Dependence of the maximum zone-centre vibration frequency of Ba3SrNb2O9 (P-3m1) on share of Ba replaced by Ca

Calculations with r2SCAN in the unnamed plane-wave code are used to find the share of Ba replaced by Ca at which Ba3SrNb2O9 (P-3m1) attains a maximum zone-centre vibration frequency of 887.3 cm⁻¹, to within 3.0 cm⁻¹. Runs can be carried out at 0, 33.3, 66.7 and 100 %, and at no other setting.

The search begins at 33.3 %, where the result is 835.0 cm⁻¹. The result lies below the target. Since one run alone does not indicate the direction, a second run follows at 0 %, giving 830.2 cm⁻¹. Reversing the direction of the last step, the next run at 66.7 % gives 876.1 cm⁻¹. The value moved toward the target without reaching it, and the search continues further at 100 %, which gives 886.1 cm⁻¹. The result therefore matches the target of 887.3 cm⁻¹ within the tolerance, and no further runs are needed.

The table below collects the runs described above in chronological order.

```
share replaced (%),max. vibration at Γ (cm⁻¹)
33.3,835.0
0,830.2
66.7,876.1
100,886.1
```